# On the pressure at which Cd4SeS3 (Cm) attains a set mean nearest-neighbour distance

Sought: the pressure at which the mean nearest-neighbour distance of Cd4SeS3 (Cm) reaches 2.5449 Å, within 0.0040 Å. This is answered by calculations with PBE in GPAW. Runs are restricted to the settings 0, 2, 4 and 6 GPa.

First, 0 GPa is tried, giving 2.5764 Å.

The value so far is too high. Since pressure usually brings the atoms closer together, 2 GPa was run next. It gave 2.5463 Å.

The target of 2.5449 Å is met within the tolerance. The search is complete after two runs.